This search looks for the pressure that gives GaInO3 (P6_3/mmc) a minimum direct gap of 1.86 eV ± 0.02 eV. The runs are made with PBEsol in FLEUR MaX-R8.1. The available settings are limited to 0, 3, 6 and 9 GPa.

The search begins at 0 GPa, which gives 1.75 eV. The first run used a setting at one end of the range. Its value was too low. Only settings on one side remain. The next run uses 3 GPa. It gives 1.87 eV. This lies within the tolerance. The search ends after two runs. Interpolation between the runs puts exactly 1.86 eV at about 2.75 GPa.